Using MACE-MPA-0 in MACE 0.3.16, we search for the biaxial strain in the (0001) plane that gives Hf3V3Al6C10 (P-3m1) a volume per atom of 11.04 Å³, within 0.02 Å³. At settings other than -2.25, -1.5, -0.75 and 0 %, no runs could be done.

The first run, at 0 %, gives 11.11 Å³. Up to this point the value was too high. It is known that stretching a crystal usually gives it more volume, so the search moved to -1.5 % and obtained 10.90 Å³. The last two runs give a linear estimate of about -0.50 %. The nearest setting to this is -0.75 %, where the result is 11.00 Å³. The search ended without a match. Between the adjacent settings -0.75 % and 0 % the result passes 11.04 Å³, but neither setting is within the tolerance. The best is -0.75 %, with 11.00 Å³, and a straight line between the two points reaches the target at about -0.48 %.